### Setting the strain along [100] under uniaxial stress to get the target minimum direct gap for AlInSe2 (Cm)

My goal was a minimum direct gap of 1.319 eV for AlInSe2 (Cm), within 0.020 eV, by adjusting the strain along [100] under uniaxial stress. I did the calculations in CP2K at the PBE+D3 level. The structures themselves come from an earlier relaxation with PBE+D3(BJ). Of all the settings, only -2, -1, 0, +1 and +2 % are open to me for runs.

At +2 %, the first result was 1.025 eV. The value from my first run was too low, and that run had used the last setting available in that direction. That left one side only, so I tried +1 % and got 1.114 eV. The last two runs, joined by a straight line, point to about -1.3 %. I went with -1 %, the closest I could do, which gave 1.330 eV. Close enough to the target, so I stopped here.

Here is the full list of runs, in the order I ran them.

```
strain (%)  minimum direct gap (eV)
2                             1.025
1                             1.114
-1                            1.330
```